The lattice parameter a of PbO2 (rutile) as a function of share of Pb replaced by Si: locating a target value

Our question concerns PbO2 (rutile): which share of Pb replaced by Si yields a lattice parameter a of 4.82 Å within 0.04 Å? We proceed by running r2SCAN calculations in VASP 6.6.1. Calculations are available only at 0, 25, 50, 75 and 100 %, so the answer has to be one of these settings.

A first calculation at 0 % yields 4.99 Å. Starting from the end of the range gave a value that was too high. That leaves settings on one side only. With 25 % the result is 4.81 Å. That is close enough to 4.82 Å, and the search stops after two runs.